We want the biaxial strain in the (0001) plane at which the strain normal to the plane of TiSiC2 (P3m1) reaches -1.1 %, within 0.2 %, and we find it with PBE calculations in SIESTA 5.4.2. Here the calculations cover -2, -1, +1 and +2 % and no other settings.

We begin with -2 %, which gives 2.0 %. Right now we are too high. Here the physics helps: a crystal that is stretched in a plane usually gets thinner across it. That points us to -1 %, which gives 1.1 %. The linear estimate from the last two runs puts the target at about +1.4 %. So we go to +1 %, the nearest setting we have, which gives -1.2 %. We now hit -1.1 % within the tolerance, which finishes the search after three runs.

The table below lists every run from above, in the order we ran them.

```
strain (%)  normal strain (%)
-2                        2.0
-1                        1.1
1                        -1.2
```